At which biaxial strain in the (001) plane does CaF2 (fluorite) attain a band gap of 9.534 eV, to within 0.005 eV? This was determined from HSE06@PBE calculations performed with GPAW 26.7.0. The crystal structures had previously been relaxed with PBEsol. Calculations are available only at the following settings: -3, -2, -1 and 0 %.

The search started at 0 % with a result of 9.482 eV.
The first run used the extreme setting and returned a value that was too low. This left settings on a single side of it, of which -2 % was tried next. The result was 9.558 eV.
The straight line through the last two points meets the target at roughly -1.4 %. We therefore ran -1 %, the nearest available setting, and obtained 9.532 eV.
This agrees with the target of 9.534 eV within the tolerance, and the search ends after three runs.